The aim was to find the biaxial strain in the (001) plane at which HfC (rock salt) attained a volume per atom of 12.20 Å³ within 0.04 Å³. Calculations were performed with PET-OMat-S in UPET. Only the settings -3, -2, -1 and 0 % were available for the calculations.

A first calculation was performed at -1 % and yielded 12.33 Å³. Because stretching a crystal usually gives it more volume and the last result was too high, the search proceeded to -3 %. This run gave 11.93 Å³. A linear estimate based on the last two runs gave about -1.7 %, and the next calculation was made at the nearest setting, -2 %. It gave 12.13 Å³. Between -2 % and -1 %, two adjacent settings, the result crossed the target of 12.20 Å³ without either value falling within the tolerance. The nearest result, 12.13 Å³, was obtained with -2 %. By linear interpolation, the target corresponded to about -1.7 %.